# The share of In replaced by Al that gives GaIn3As2N2 (Cmm2) a chosen formation energy

At which share of In replaced by Al does the formation energy of GaIn3As2N2 (Cmm2) reach 0.0980 eV/atom? A deviation of 0.0300 eV/atom is allowed. The runs use PBE in Quantum ESPRESSO. The settings at which a calculation may be performed are restricted to 0, 33.3, 66.7 and 100 %.

The search begins at 66.7 %. There the value is -0.2673 eV/atom. This is too low. One run does not show which way to go. So the second run is at 100 %. It gives -0.4440 eV/atom.

The last change moved away from the target. The next run goes the other way, to 33.3 %. It yields -0.0912 eV/atom. The value moved toward the target. It did not reach it. A run at 0 %, further in the same direction, gives 0.0799 eV/atom. This result is within the tolerance. In total the search used four runs.